**Finding a crystal with a wanted minimum direct gap among crystals of two elements**

The question was which of 14 crystals of two elements has a minimum direct gap of 2.83 eV, within 0.30 eV. The minimum direct gap had to be calculated with HSE06 in the unnamed plane-wave code for one candidate at a time. All structures had first been relaxed with r2SCAN+rVV10, and the calculations were made on those.

Below is the mean atomic mass of every candidate, which did not need to be calculated:

| candidate | structure | mean atomic mass (u) |
|---|---|---|
| BN | P6_3/mmc | 12 |
| WSe2 | P6_3/mmc | 114 |
| Se2C | Pnma | 57 |
| MoO3 | P2_1/m | 36 |
| Ga2Se3 | Pnma | 75 |
| BN | wurtzite | 12 |
| NiO2 | CdI2 type | 30 |
| CO2 | Cmce | 15 |
| BN | Fmm2 | 12 |
| MoSe2 | R3m | 85 |
| SnS | Cmcm | 75 |
| CdS | Cmcm | 72 |
| BN | P-6m2 | 12 |
| PbS | rock salt | 120 |

In earlier results for crystals of two elements, the mean atomic masses and minimum direct gaps mostly move in opposite directions, a higher mean atomic mass going with a smaller minimum direct gap. I used this when choosing among the candidates. The search began with BN (P-6m2), which gave 5.86 eV. To bring the value down, the next crystal needed a higher mean atomic mass. I took MoO3, with 36 u, and the result was 4.24 eV. A linear estimate from the last two results gives a mean atomic mass of about 57 u. The closest remaining candidate is Se2C, with 57 u, which gave 2.92 eV. This is the crystal I was looking for, so the search ends here.